The aim was a density of 4.74 g/cm³ for Ti3VB4 (Pm), within 0.01 g/cm³, by varying the biaxial strain in the (001) plane. Calculations used PBE in VASP 6.6.1. Only 0, +1, +2 and +3 % are available as settings for the runs.

A first calculation at 0 % yields 4.82 g/cm³.
It is known that stretching a crystal usually lowers its density. The result so far was too high, so the next setting was +1 %. This gave 4.74 g/cm³.
The search stops here, since the result matches 4.74 g/cm³ within the tolerance.